For MgZrAl2O6 (R32), the question is which pressure gives a lattice parameter c of 12.5916 Å, to within 0.0090 Å. It is answered with PET-OMat-S calculations in UPET. No settings other than 0, 1.5, 3, 4.5 and 6 GPa are available for calculation.

A first run at 0 GPa yields 12.6420 Å. So far the value is too high. It is known that pressure usually shortens the lattice parameters. Accordingly, 3 GPa is tried next and gives 12.5488 Å.

A straight line through the last two runs reaches the target at about 1.6 GPa. The nearest available setting is 1.5 GPa, which gives 12.5943 Å. This is within the tolerance, so the search ends.